Which of 11 crystals of space group C222 that contain germanium has a lattice parameter b of 8.627 Å, to within 0.050 Å? To answer this, candidates are calculated one after another with PBEsol, using the unnamed plane-wave code. The mean atomic mass of each candidate is already known and is listed in the following table.

```
candidate,mean atomic mass (u)
Ti2VGe6,64.72
TiNbSi3Ge,49.61
Ti2NbGe6,69.38
TiVSi3Ge,42.62
ZrTiGe2O8,34.36
ZrTiSi3Ge,49.33
TiTaSi3Ge,64.28
TaW2Ge6,109.38
Zr2TaGe6,88.80
TiGe2O6,32.12
TaV2Ge6,79.85
```

Among crystals of space group C222 that contain germanium, earlier results indicate that a higher mean atomic mass mostly goes with a smaller lattice parameter b. The selection of candidates is guided accordingly. The search started from ZrTiGe2O8, for which the calculated lattice parameter b is 9.957 Å. Because the result is too high, a candidate with a higher mean atomic mass followed, namely TaV2Ge6 with 79.85 u. The calculated value is 8.333 Å. Joining the last two results by a straight line gives a mean atomic mass of about 71.61 u for the target. Among those left, Ti2NbGe6 (69.38 u) is nearest, and its result was 8.475 Å. A straight line through the last two results places the target at a mean atomic mass of about 58.17 u. Of the remaining candidates, TiTaSi3Ge comes nearest, at 64.28 u, and it gave 8.648 Å. As this agrees with the target of 8.627 Å, the crystal in question is the one sought, found after four runs.